# Finding the biaxial strain in the (0001) plane that gives GeTe (R3m) a chosen density

The aim is to find the biaxial strain in the (0001) plane at which GeTe (R3m) has a density of 5.945 g/cm³, to within 0.010 g/cm³. Each trial setting is calculated with WC using SIESTA 5.4.2. Runs are available at -1.5, 0, +1.5 and +3 % and at no other settings.

We begin at 0 % and obtain 6.156 g/cm³. The value obtained so far is too high. Since stretching a crystal usually lowers its density, the next run uses +3 %, which gives 5.942 g/cm³. That is within the tolerance, and the search stops here, after two runs in total.